A step-by-step screen of crystals that contain boron for a wanted formation energy

The task is to pick out, from 14 crystals that contain boron, one that has a formation energy of −0.46 eV/atom within 0.04 eV/atom. We calculate the formation energy for a single candidate at a time with rev-vdW-DF2, run in VASP. The volume per atom of each candidate is already known from earlier calculations, and the table below lists it.

```
candidate  structure  volume per atom (Å³)
AlB7P8          Pmm2                16.853
ScBN2           Aem2                 9.678
AlBPN             Cm                12.825
AlBSb2          Pmma                26.218
AlBN2          P-3m1                12.387
B2SbP3          Cmcm                18.153
AlGaBAs3          Cm                20.593
AlB5P2N4        P3m1                11.567
GaB3Sb2N2        R3m                13.911
AlGaBN3         Cmcm                10.070
AlIn2B3P6        P-6                20.651
CoBN2          P-6m2                10.776
InBSbN          Pmm2                18.824
GaInBN3       P6_3/m                14.007
```

Earlier work on crystals that contain boron shows a trend that helps here, since a larger volume per atom tends to come with a higher formation energy. Following this trend, we can pick the next candidate more sensibly. Our first choice is ScBN2. Its formation energy turns out to be −1.35 eV/atom. That falls short of the target, so we move to a larger volume per atom and calculate B2SbP3 (18.153 Å³). The result is 0.27 eV/atom. From a linear estimate based on the last two results, the target lies at a volume per atom of about 14.334 Å³. Among those left, GaInBN3 is nearest (14.007 Å³) and gives −0.27 eV/atom. A linear estimate from the last two results gives a volume per atom of about 12.548 Å³. The closest remaining candidate is AlBN2, at 12.387 Å³. The result is −0.53 eV/atom. Estimate by straight line: volume per atom ≈ 12.823 Å³. Next AlBPN (12.825 Å³): −0.44 eV/atom. So this is the crystal we were looking for, with a result close enough to −0.46 eV/atom. The search took five runs.